Solution: picking one of the crystals of three elements with a set elastic constant C11

Using PBEsol in VASP 6.6.1, candidates among 10 crystals of three elements are calculated one by one until one has an elastic constant C11 within 20.0 GPa of 395.6 GPa.

Given data: the mean nearest-neighbour distance of every candidate, taken from earlier calculations.

| candidate | mean nearest-neighbour distance (Å) |
|---|---|
| Ga2In3P5 (I-4m2) | 2.456 |
| MnFe2Co (P3m1) | 2.380 |
| NbWSi (P-62m) | 2.553 |
| Cr4C3N (Pm-3m) | 2.024 |
| SnSiO4 (P-42_1m) | 1.835 |
| Ga2IrRu (Heusler) | 2.599 |
| Cd4Se3S (P3m1) | 2.593 |
| AlIn3As4 (P3m1) | 2.565 |
| Ta3WC4 (Pm-3m) | 2.210 |
| Al2InAs3 (P3m1) | 2.482 |

Earlier results for crystals of three elements show that those with a larger mean nearest-neighbour distance mostly have a lower elastic constant C11. This guides the choice of the next candidate.

1. The search begins with MnFe2Co, which gives 552.2 GPa.
2. The result lies above the target, so NbWSi, whose mean nearest-neighbour distance is larger at 2.553 Å, is tried. It gives 408.6 GPa.

The search therefore ends here, after two runs, with the crystal that reaches 395.6 GPa.